Target: a lattice parameter a of 7.4468 Å (tolerance 0.0070 Å) for TaSbO5 (Cmcm), adjusted through the pressure. Method: PET-MAD-S 1.6, UPET. The computed settings are restricted to 0, 1.5, 3, 4.5 and 6 GPa.

The initial calculation at 3 GPa yields 7.3900 Å. The result is too low. The side of the next step is fixed by the fact that pressure usually shortens the lattice parameters, and the run at 0 GPa gave 7.4438 Å. The deviation from the target of 7.4468 Å is within the tolerance, and the search ends after two runs.